Using AM05 in SIESTA, we calculate the band gap of ZnO2 (Pa-3) at several values of the biaxial strain in the (001) plane until it reaches 2.297 eV, within 0.008 eV. Here the available settings are -4.5, -3, -1.5 and 0 %, and results exist for no others.

The search opens with a run at −3 %, which gives 2.203 eV.

Since the result is too low and a single point gives no direction, a second run at −4.5 % is needed. It yields 2.140 eV.

The direction was wrong. Going to the other side, to −1.5 %, yields 2.250 eV.

Drawing a straight line through the last two results, we expect the target near −0.2 %. We therefore run at 0 %, the closest available setting, and obtain 2.293 eV.

This meets the target of 2.297 eV within the tolerance, which ends the search.